## Reaching a set density in CoPtSeO (R3m) by changing the biaxial strain in the (10-10) plane

Target: a density of 10.28 g/cm³ for CoPtSeO (R3m), with a tolerance of 0.01 g/cm³. We vary the biaxial strain in the (10-10) plane and calculate each case with PBE in VASP 6.6.1. Any run has to use one of -3.6, -2.4, -1.2 and 0 %. Settings in between are not available.

Starting from 0 %, we obtain 10.19 g/cm³. So far the result is too low. The physics helps here: stretching a crystal usually lowers its density. Following that, we run -1.2 % and obtain 10.28 g/cm³. That is within the tolerance, so the search stops here.